The goal is a density of 3.764 g/cm³ for AlAs (wurtzite), with a tolerance of 0.010 g/cm³, and the setting we vary is the biaxial strain in the (0001) plane. Each run is a MACE-MPA-0+D3(BJ) calculation in MACE. Runs exist for -3, -1.5, 0, +1.5 and +3 %. Those are the only settings we can pick from.

We start at 0 % and get 3.695 g/cm³. The value so far is too low. We know that stretching a crystal usually lowers its density, so the next setting should lie on the side that corrects this. That points to −3 %, which gives 3.849 g/cm³. A linear estimate from the last two points puts the target near −1.3 %. So we go to −1.5 %, the closest available setting, and get 3.770 g/cm³. Since this is within the tolerance of the target value, there is no need for another run.

The table below gathers the runs we just walked through, listed in the order they were done.

\begin{tabular}{lr}
\hline
strain (\%) & density (g/cm³) \\
\hline
0 & 3.695 \\
-3 & 3.849 \\
-1.5 & 3.770 \\
\hline
\end{tabular}